# The thickness of a film with (11-20) faces that gives WSiC2 (P3m1) a chosen mean nearest-neighbour distance

For WSiC2 (P3m1), the mean nearest-neighbour distance depends on thickness of a film with (11-20) faces. The aim is a value of 1.8925 Å, within 0.0020 Å. The calculations are done with PBE in GPAW 26.7.0. The settings at which a calculation may be performed are restricted to 4.7, 6.2, 7.8 and 9.3 Å.

The first run is at 4.7 Å. It gives 1.8760 Å. An end setting was tried first, and the value was too low. The remaining settings all lie on one side of it. Next comes 6.2 Å, which gives 1.8914 Å. The target is met within the tolerance. That ends the search after two runs.